At what share of Cd replaced by Hg is the Young's modulus of CdTe (zinc blende) equal to 34.16 GPa, within 0.60 GPa? We settle this with PET-OMAD-S calculations in UPET 0.3.1. In this set of calculations, runs are possible at 0, 25, 50, 75 and 100 % and nowhere in between.

Our first calculation is at 50 %, and it gives 30.57 GPa.

This lies below the target. To see which way the value moves, we run at 25 % as well and get 33.94 GPa. This lands close enough to 34.16 GPa, and we stop.